**Pressure needed for a given density in GeTe (R3m)**

The aim is to find the pressure at which GeTe (R3m) has a density of 6.7 g/cm³, within 0.1 g/cm³. Method: PBEsol in VASP. Runs are possible only at the following settings: 0, 1.5, 3 and 4.5 GPa.

The search starts at 1.5 GPa, with a result of 6.5 g/cm³. The value so far is too low. Since pressure raises the density, the next setting is 4.5 GPa. It gives 6.9 g/cm³. A linear estimate from the last two runs puts the target near 3.0 GPa. The closest setting, 3 GPa, gives 6.7 g/cm³. This is within the tolerance of the target, so the search ends.